This section searches 11 crystals of four elements for one with an effective hole mass of 1.571 mₑ within 0.080 mₑ. Each candidate's effective hole mass is calculated in turn with r2SCAN+D3(BJ), using the unnamed code. The geometries used here are not relaxed with the same method as the properties. They come from an earlier relaxation with r2SCAN. The band gap of each candidate is known from earlier calculations and is listed below.

```
candidate          band gap (eV)
AlIn3AsP3 (Cm)             1.388
TiGeN2O (Cc)               2.968
Zn2Cd3Se2S3 (R3m)          1.213
YSc5In2N8 (R3m)            1.014
Th4SeS3O4 (I4mm)           1.458
KScZr2O6 (Amm2)            3.942
MgZn2Cd2Te5 (R3m)          1.296
Ca2LaTaO6 (C2/m)           3.948
SiGe2SnO8 (C2)             3.665
Th4Se3SO4 (I4mm)           1.306
KScHf2O6 (Amm2)            4.002
```

Among crystals of four elements, a larger band gap has mostly gone with a larger effective hole mass in earlier results. This trend is used to choose which candidate to try.

1. Zn2Cd3Se2S3 is taken first, and its effective hole mass is 0.416 mₑ.
2. Since the result is below the target, TiGeN2O is chosen next for its larger band gap of 2.968 eV. Its result is 1.931 mₑ.
3. The result lies above the target. The next choice, Th4SeS3O4, has a smaller band gap of 1.458 eV and gives 0.427 mₑ.

No crystal meeting the requirement was identified. The results gathered so far, together with the selection rule, indicate a band gap in the range 1.458 eV to 2.968 eV. There is no untried candidate in that range. Of the crystals examined, TiGeN2O came nearest, at 1.931 mₑ.